**Tuning the lattice parameter b of PdPtGe2 (Pmc2_1) by share of Ge replaced by Si**

At which share of Ge replaced by Si does the lattice parameter b of PdPtGe2 (Pmc2_1) reach 6.06 Å, within 0.01 Å? We answer this with LDA calculations in SIESTA. We can only run the calculations at 0, 25, 50, 75 and 100 %.

Run one is at 75 %. It gives 6.02 Å. That is too low. One run does not show which way to go, so a second run follows at 50 %. It gives 6.06 Å. This is within the tolerance, so the search ends here.